The question here is which share of Se replaced by Te gives GaIn5Se6 (single layer) a lattice parameter b of 22.59 Å, within 0.08 Å, and we settled it with PET-OMat-S calculations in UPET. Calculations are available only at 0, 33.3, 66.7, 83.3 and 100 %, so the answer is limited to these settings.

The first run, at 83.3 %, gives 22.36 Å. That falls short of the target. To learn which way to move, we ran a second calculation at 100 %, with a result of 22.65 Å. With this the target of 22.59 Å is met within the tolerance, and the search is complete.